Using PET-OMat-S in UPET 0.3.1, the shear modulus of 10 crystals of space group Cm that contain antimony is calculated one candidate at a time until one lies within 2 GPa of 29 GPa. The mean nearest-neighbour distance of each candidate, known from earlier calculations, is listed below.

```json
[
  {"candidate": "AlGaIn4Sb4As2", "mean nearest-neighbour distance (Å)": 2.6523},
  {"candidate": "Sr2MgCd3Bi2Sb2", "mean nearest-neighbour distance (Å)": 3.0442},
  {"candidate": "Ta2Nb2Sb3As4P", "mean nearest-neighbour distance (Å)": 2.6726},
  {"candidate": "AlGa6Sb7", "mean nearest-neighbour distance (Å)": 2.6911},
  {"candidate": "GaIn7Sb7N", "mean nearest-neighbour distance (Å)": 2.6535},
  {"candidate": "GaIn7Sb7P", "mean nearest-neighbour distance (Å)": 2.7552},
  {"candidate": "Zn3Ga3SbAs2S3", "mean nearest-neighbour distance (Å)": 2.4215},
  {"candidate": "GaIn7Sb7As", "mean nearest-neighbour distance (Å)": 2.7812},
  {"candidate": "BiSb3Te5Se", "mean nearest-neighbour distance (Å)": 2.9952},
  {"candidate": "AlB6Sb7", "mean nearest-neighbour distance (Å)": 2.3159}
]
```

Earlier results for crystals of space group Cm that contain antimony show that those with a larger mean nearest-neighbour distance mostly have a lower shear modulus. This trend guides the choice of candidates.

1. The search begins with GaIn7Sb7As. Its shear modulus is 19 GPa.
2. This lies below the target. With its smaller mean nearest-neighbour distance of 2.6726 Å, Ta2Nb2Sb3As4P is calculated next and gives 70 GPa.
3. From a straight line through the two latest results, the target corresponds to a mean nearest-neighbour distance of roughly 2.7599 Å. Among the remaining crystals, GaIn7Sb7P (2.7552 Å) is closest. Its result is 21 GPa.
4. A linear estimate from the last two results places the target near a mean nearest-neighbour distance of 2.7417 Å. The closest remaining candidate is AlGa6Sb7, at 2.6911 Å, with 30 GPa.

With a result inside the tolerance, this is the crystal sought, found after four runs.